Using GLLB-SC in GPAW 26.7.0, I vary the pressure until the minimum direct gap of ScAl2Ga3N6 (P3m1) is 4.37 eV to within 0.04 eV. Before these runs, the structures were relaxed with PBE. My runs have to be done at one of 0, 2, 4 and 8 GPa.

The first run, at 0 GPa, gives 4.05 eV.

My starting point was already at the end of the range, and the result there was too low. That leaves only one direction to go, so the next run was 2 GPa, which gave 4.15 eV.

A straight line through the last two runs reaches the target at about 6.4 GPa. The nearest setting available is 8 GPa, which gives 4.44 eV.

I picked 4 GPa, between 2 GPa and 8 GPa, because the target lies between their results. It gives 4.25 eV.

I have to stop without a match. The target of 4.37 eV falls between the results for 4 GPa and 8 GPa, and no setting lies between those two. Neither result is close enough. 8 GPa comes nearest, at 4.44 eV. Interpolating linearly, the target would be reached at about 6.5 GPa.